**Screening crystals that contain selenium for a target band gap**

The aim is to find, among 11 crystals that contain selenium, one with a band gap of 1.19 eV, to within 0.08 eV. The band gap is calculated with PBE in SIESTA 5.4.2, one candidate at a time.

Below is the formation energy of each candidate, taken from earlier calculations.

| candidate | formation energy (eV/atom) |
|---|---|
| NbTl6AsSe8 (P-43m) | -0.469 |
| HfSi2SnSe8 (Pmmm) | -0.351 |
| Mg5PbSe6 (P3m1) | -1.117 |
| Mg2ZnSe2S (I-4m2) | -1.121 |
| Mg6TeSeS4 (P3m1) | -1.327 |
| Li2AsPSe4 (P1) | -0.573 |
| NaBiSe2 (R-3m) | -0.793 |
| CdHg3Se2S2 (P3m1) | -0.456 |
| Cs2Mn3SeN2 (P6/mmm) | -0.055 |
| Na3CaLaSe4 (P-43m) | -1.378 |
| GaAuSe2 (P3m1) | -0.145 |

Earlier results for crystals that contain selenium show that those with a higher formation energy mostly have a smaller band gap, which guides the choice.

Starting with GaAuSe2, the calculated band gap is 0.00 eV.

That is too low. The next candidate has a lower formation energy: NaBiSe2 (-0.793 eV/atom), which gives 1.15 eV.

This crystal is the one sought, and the search ends.